For InSb (wurtzite) we ask which biaxial strain in the (0001) plane gives a volume per atom of 33.11 Å³ within 0.03 Å³. The answer comes from a series of PET-OMAD-S+D3(BJ) calculations carried out in UPET. Our choice is restricted to -1.5, -1, -0.5 and 0 %, because these are the only settings at which a run can be done.

We start at 0 % and obtain 33.34 Å³. So far the result is too high. We know that stretching a crystal usually gives it more volume, and this tells us which side to move to. The next setting is −0.5 %, and it gives 33.12 Å³. With this, we are within the tolerance of the target, and no further runs are needed.